## Search over pressure for a target isotopically pure lattice thermal conductivity at 300 K in ScAuSn (half-Heusler)

This report covers a search for the pressure that gives ScAuSn (half-Heusler) an isotopically pure lattice thermal conductivity at 300 K of 8.6 W/(m K) within 0.1 W/(m K), based on PET-OMat-S calculations in UPET 0.3.1. The search is confined to 0, 0.5, 1 and 1.5 GPa, since runs are possible at these settings only.

Starting at 0 GPa, the result is 8.0 W/(m K). With 0.5 GPa, the next run gives 8.3 W/(m K). This follows from the first run, which used the outermost setting and returned a value that was too low, so only one side of the range was left to search. Fitting a straight line to the last two results puts the target near 1.00 GPa. A run at 1 GPa, the nearest available setting, yields 8.6 W/(m K). That meets the target of 8.6 W/(m K) within the set tolerance, so no further runs are needed.